Searching over the biaxial strain in the (0001) plane for a wanted volume per atom of AlIn3O6 (R3)

We vary the biaxial strain in the (0001) plane for AlIn3O6 (R3). The goal is a volume per atom of 11.74 Å³, within 0.02 Å³. The calculations use MACE-MPA-0 in MACE. The calculations can be done only at -3.6, -2.4, -1.2 and 0 %.

The first run is at 0 %. It gives 11.90 Å³. The last result was too high. The next step follows from the fact that stretching a crystal usually gives it more volume. We therefore try -2.4 %. The run gives 11.58 Å³. A linear estimate from the last two runs points to about -1.2 %. We take the nearest setting, -1.2 %. The result is 11.74 Å³. This value is close enough to the target. No further runs are needed.